Target: volume per atom of Li2TaNbO6 (R-3) equal to 10.73 Å³ within 0.02 Å³, varying biaxial strain in the (0001) plane. Method PBE, code VASP 6.6.1. The setting can only take the values -1, 0, +1 and +2 %.

Starting at 0 % gives 10.86 Å³. Current result: too high. Stretching a crystal usually gives it more volume, so the correction points one way, and −1 % is the next run. It gives 10.72 Å³. That is within the tolerance of the target, so the search stops here after two runs. The exact value 10.73 Å³ lies at about −0.93 %, by interpolation between runs.